Here's a search for the pressure at which NbAl2 (I4/mmm) has a volume per atom of 15.36 Å³ (tolerance 0.05 Å³). All runs are r2SCAN, done in the unnamed code. Only 0, 3, 6 and 9 GPa are available as settings for the runs, so intermediate values can't be checked directly.

The first run, at 0 GPa, gives 16.27 Å³. As the value is too high and pressure lowers the volume per atom, the search shifts to 6 GPa. That run gave 15.61 Å³. A straight line through the last two runs hits the target at about 8.3 GPa. The nearest setting available is 9 GPa, which gives 15.33 Å³. That sits within the tolerance of the target, so no further runs are needed. Total: three runs.

Here are all the runs described above, in the order I ran them:

\begin{tabular}{lr}
\hline
pressure (GPa) & volume per atom (Å³) \\
\hline
0 & 16.27 \\
6 & 15.61 \\
9 & 15.33 \\
\hline
\end{tabular}